At what thickness of a film with (11-20) faces does the surface energy of BN (wurtzite) reach 2.481 J/m² within 0.004 J/m²? Runs with PBEsol in VASP settle this. Calculations are available only at 5.1, 7.6, 10.2 and 12.7 Å, so the answer must be chosen from these settings.

A first calculation at 10.2 Å yields 2.562 J/m².

The value is above the target. As a single point gives no direction, the next run is at 5.1 Å, which yields 2.482 J/m². This agrees with the target of 2.481 J/m² within the tolerance, so the search ends after two runs.